For SiGe (wurtzite), the thickness of a hydrogen-capped film with (10-10) faces is sought at which the minimum direct gap comes to 0.55 eV, with a tolerance of 0.02 eV. Each run is a PBEsol calculation in VASP 6.6.1. Calculations are available only at 6.8, 10.2, 13.6 and 16.9 Å.

At 6.8 Å, the starting point, the value is 1.00 eV.
A value that is too high at the extreme setting of the range leaves only one direction open. The search continued with 13.6 Å and obtained 0.62 eV.
Moving further in the same direction, to 16.9 Å, gives 0.55 eV.
The value falls within the tolerance, which ends the search after three runs.